### Searching crystals that contain titanium for a target elastic constant C33

We sought to identify which of 11 crystals that contain titanium has an elastic constant C33 of 332 GPa, to within 10 GPa, by calculating the elastic constant C33 of one candidate at a time with PET-OMAD-S in UPET.

Earlier calculations provide the volume per atom of each candidate. These are collected in the following table.

| candidate | structure | volume per atom (Å³) |
|---|---|---|
| HfTi4CN4 | R3m | 9.9 |
| TiAl2Ru3 | P-3m1 | 13.5 |
| Zr2Ti3Nb | P-6m2 | 18.4 |
| ZrTiC2 | P4/mmm | 11.4 |
| Ti2WCN2 | P3m1 | 9.7 |
| Mg2ZrTiS6 | R3 | 19.7 |
| Hf2TiN3 | I4/mmm | 10.8 |
| TiTaV2Ge2 | P4mm | 14.8 |
| TiTa5C6 | P-3m1 | 10.8 |
| Ti4W5 | P-3m1 | 15.6 |
| Ti3Al | P6_3/mmc | 16.1 |

Among crystals that contain titanium, earlier results show that a larger volume per atom generally goes with a lower elastic constant C33. This trend guided the choice of candidates. The first candidate, Ti2WCN2, gave an elastic constant C33 of 409 GPa. The result lies above the target. The next candidate, ZrTiC2, has a larger volume per atom (11.4 Å³) and gave 494 GPa. The calculation for ZrTiC2 moved the result in the wrong direction, showing that other factors besides the volume per atom play a part. The search went on. With the result above the target, the search moved to Ti4W5, whose volume per atom is larger at 15.6 Å³, and obtained 263 GPa. A straight line through the last two results places the target at a volume per atom of about 14.3 Å³. Of the remaining candidates, TiTaV2Ge2 (14.8 Å³) comes closest, and it gave 328 GPa. As the value lies within the tolerance, this is the crystal sought, found after four runs.